Which of 16 crystals of space group P3m1 that contain iridium has a longitudinal speed of sound of 4.731 km/s, within 0.040 km/s? We calculate the longitudinal speed of sound for one candidate at a time with PET-OMat-S in UPET.

The mean atomic mass of every candidate is known in advance. It is listed below.

```json
[
  {"candidate": "NiPd2IrSi2", "mean atomic mass (u)": 86.65},
  {"candidate": "NiPtIr2", "mean atomic mass (u)": 159.55},
  {"candidate": "NiCu2Ir", "mean atomic mass (u)": 94.50},
  {"candidate": "AlCuIr2", "mean atomic mass (u)": 118.74},
  {"candidate": "Ni2CuIr3", "mean atomic mass (u)": 126.27},
  {"candidate": "Co5Ir5Ru2", "mean atomic mass (u)": 121.49},
  {"candidate": "Al3NiIrRu", "mean atomic mass (u)": 72.15},
  {"candidate": "AlCuIr", "mean atomic mass (u)": 94.25},
  {"candidate": "AlCoIr2", "mean atomic mass (u)": 117.59},
  {"candidate": "Ag2RhIr", "mean atomic mass (u)": 127.72},
  {"candidate": "AlPtIr", "mean atomic mass (u)": 138.09},
  {"candidate": "Co10NiIr", "mean atomic mass (u)": 70.02},
  {"candidate": "Al4Ir2Ru2Mo", "mean atomic mass (u)": 87.83},
  {"candidate": "AgRhIr2", "mean atomic mass (u)": 148.81},
  {"candidate": "NiCuIr", "mean atomic mass (u)": 104.82},
  {"candidate": "Ni2AgIr3", "mean atomic mass (u)": 133.65}
]
```

Earlier results for crystals of space group P3m1 that contain iridium link the two properties: a higher mean atomic mass usually means a lower longitudinal speed of sound. We use this to choose.

1. The first candidate is Ag2RhIr. Its longitudinal speed of sound comes out as 4.213 km/s.
2. The value is too low. Next comes AlCuIr, whose mean atomic mass is lower, at 94.25 u. It gives 4.742 km/s.

So this crystal is the one. The search took two runs.